For YN (rock salt), the mean nearest-neighbour distance should come to 2.3960 Å, within 0.0020 Å, and the task is to find the thickness of a film with (001) faces that does this. Calculations are made with PET-MAD-S 1.6 in UPET 0.3.1. For reference, the settings that can be run are 7.4, 12.3, 17.2 and 22.1 Å. Values in between cannot be computed directly.

Starting at 22.1 Å, the calculation gives 2.4062 Å.

The starting point was the extreme setting, and the value it produced was too high. Because no setting lies further out, the remaining candidates are all on one side. Running 12.3 Å gives 2.3756 Å.

The target lies between the results at 12.3 Å and 22.1 Å, so the next run is at 17.2 Å, between them. It gives 2.3946 Å.

The result is within the tolerance, so no further runs are needed. The search took three runs in total.